### Pd (fcc): search over biaxial strain in the plane normal to [111] for a target pressure

Goal: a pressure of 5.6 GPa (within 0.5 GPa) for Pd (fcc), to be reached by adjusting the biaxial strain in the plane normal to [111]. All runs used PBEsol in the unnamed code. We could run the calculations at -2.5, -2.08, -1.67, -1.25, -0.83, -0.42, +0.42, +0.83, +1.25, +1.67, +2.08 and +2.5 %, and at no other settings.

Started at +2.5 %. Result: -4.7 GPa.

So far the result was too low. It is known that stretching a crystal lowers the pressure in it. On that basis +0.83 % was chosen next. It gave -1.7 GPa.

The last two results, joined by a straight line, put the target near -3.23 %. The next run was at -2.5 %, the closest available, and gave 6.6 GPa.

A straight line through the last two runs reached the target at about -2.10 %. The nearest available setting was -2.08 %, which gave 5.3 GPa.

The result lay within the tolerance, so the search stopped there.